Which of 14 crystals of space group I4/mcm has a band gap of 3.40 eV, within 0.20 eV? The band gap is calculated for one candidate at a time. The calculations use mBJ in VASP 6.6.1. The crystal structures were relaxed beforehand with PBEsol.

The mean atomic mass is already available for all candidates. The table gives it.

```
candidate  mean atomic mass (u)
MgTiO3                       24
LuTlTe2                     159
MgSnO3                       38
SrSnO3                       51
SrHfO3                       63
SrTiO3                       37
RbLuTe2                     129
TlAgI2                      142
MgHfO3                       50
AlTlSe2                      97
SrZrO3                       45
BaPbO3                       79
SrTaNO2                      63
ZnPbTe2                     132
```

Earlier results for crystals of space group I4/mcm show a trend. Those with a higher mean atomic mass mostly have a smaller band gap. This guides the choice.

Start with LuTlTe2. The calculation gives 1.31 eV.

The value falls short. So the search moves to a lower mean atomic mass. Next is BaPbO3, with 79 u. It yields 0.30 eV.

BaPbO3 shows the limits of the guide. Its result is further from the target. The mean atomic mass does not explain everything. The search goes on. Since the result is too low, the next candidate has a lower mean atomic mass. This is MgTiO3, with 24 u. Its result: 3.23 eV.

The value lies within the tolerance. The crystal we wanted has been found.